**Target Young's modulus: a search through crystals that contain indium**

Task: find which of 12 crystals that contain indium had a Young's modulus of 113.5 GPa, within 8.0 GPa. The Young's modulus was calculated with r2SCAN in the unnamed plane-wave code, one candidate at a time.

The table below records the mean nearest-neighbour distance of the candidates, taken from earlier calculations.

```
candidate     structure  mean nearest-neighbour distance (Å)
LaIn          CsCl type                                 3.43
MgZnIn4O8         F-43m                                 2.07
Al2InFe3Co6        Immm                                 2.44
In2Cu2Te3S           C2                                 2.47
GaInAsP              Pm                                 2.44
AlInAu2O4          R-3m                                 2.05
GaInAsP      I2_12_12_1                                 2.45
Ga2InP3          P6_3mc                                 2.39
Y2ScInN4           R-3m                                 2.35
AlInP2            I-42d                                 2.42
AlGaInAs3        C222_1                                 2.49
Y2InN3            P-3m1                                 2.40
```

Earlier results for crystals that contain indium showed that those with a larger mean nearest-neighbour distance mostly had a lower Young's modulus. This guided the choice of candidates. The first crystal calculated was AlGaInAs3, with a result of 98.1 GPa. Below target, so the search went to AlInP2, whose mean nearest-neighbour distance of 2.42 Å is smaller. Result: 108.1 GPa. Its result lay within the tolerance, so this was the crystal looked for. The search ended after two runs.